Which of these 9 crystals of space group C222 that contain silicon comes to a density of 5.077 g/cm³, within 0.200 g/cm³? Each is calculated in turn with PW91 using GPAW 26.7.0.

Each candidate's mean atomic mass is already available, as listed here.

```
candidate  mean atomic mass (u)
HfSi2O6                    36.7
Si2SnO6                    30.1
TiV2Si6                    35.4
Hf2TiSi6                   63.7
TiMo2Si6                   45.4
TiSi2O6                    22.2
Si2CO6                     18.2
TiNb2Si6                   44.7
TiTa2Si6                   64.3
```

Previous work on crystals of space group C222 that contain silicon shows that their mean atomic masses and densities mostly increase together, which guides the selection.

The calculation for TiTa2Si6, the first candidate, gives 7.314 g/cm³. Since the value exceeds the target, TiNb2Si6 follows, with a lower mean atomic mass of 44.7 u. It yields 5.074 g/cm³. The search stops here, since this crystal meets the requirement. It took two runs.